The aim is to find the volume per atom at which the pressure of InAs (zinc blende) reaches -0.2 GPa, within 0.1 GPa. This is determined from HSE06 calculations in VASP. No runs can be made at settings other than 27.653, 28.195, 28.246 and 28.479 Å³.

At 27.653 Å³, the first calculation gives 1.7 GPa. The last result is too high. Given that a smaller volume means a higher pressure, the search moves to 28.195 Å³. This setting yields 0.4 GPa.

The last two runs define a straight line that meets the target at about 28.445 Å³. Running at the nearest available setting, 28.479 Å³, gives -0.2 GPa. With this result the target of -0.2 GPa is met within the tolerance, after three runs in total.